Using Quantum ESPRESSO with PBEsol+U, runs at several values of the biaxial strain in the (0001) plane are made until the density of Zn2BeSeS2 (P3m1) is within 0.010 g/cm³ of 4.019 g/cm³. Runs are available only at the following settings: -1.5, 0, +1.5 and +3 %.

The first run, at 0 %, gives 4.194 g/cm³. At this point the value is too high. We know that stretching a crystal usually lowers its density. Following that, the next choice is +3 %, and the result is 4.020 g/cm³. That is within the tolerance, so the search ends here.